The lattice parameter a of ZnSnP2 (I-42d) should come to 6.319 Å, within 0.030 Å. The question is which share of P replaced by Sb achieves this, and HSE06 calculations in the unnamed code settle it. The calculations could be run only at 0, 25, 50, 75 and 100 %.

We start at 75 %. The result is 6.160 Å. That is too low. A single run does not show which way to go, so a second run follows at 100 %. It gives 6.325 Å. That is within the tolerance, so the search ends here. By interpolation, the value would hit 6.319 Å exactly at roughly 99.1 %.